The task is to find the pressure at which the volume per atom of Zn (hcp) reaches 13.835 Å³, within 0.050 Å³, using PBE+D3(BJ) calculations in Quantum ESPRESSO 7.5. Runs are possible at 0, 2, 4, 6 and 8 GPa only, so the answer has to be one of these settings.

With the setting at 0 GPa, the first result is 14.122 Å³. It is known that pressure lowers the volume per atom. With the current value too high, this points to 2 GPa, and the result there is 13.823 Å³. This is within the tolerance, and the search ends after two runs.